Calculations with PET-MAD-S 1.6+D3(BJ) in UPET 0.3.1 are used to find out at which biaxial strain in the (0001) plane the strain normal to the plane of SnS2 (R-3m) equals −0.644 %, to within 0.100 %. Only the settings -1.6, -0.8, +0.8 and +1.6 % can be computed.

At +1.6 %, the first calculation gives −1.214 %.
So far the value is too low. It is known that a crystal that is stretched in a plane usually gets thinner across it, and this points to +0.8 % as the next setting. The run there returns −0.592 %.
The search is complete after two runs, because this value is within the tolerance.
From an interpolation between the calculated runs, the value of exactly −0.644 % corresponds to about +0.867 %.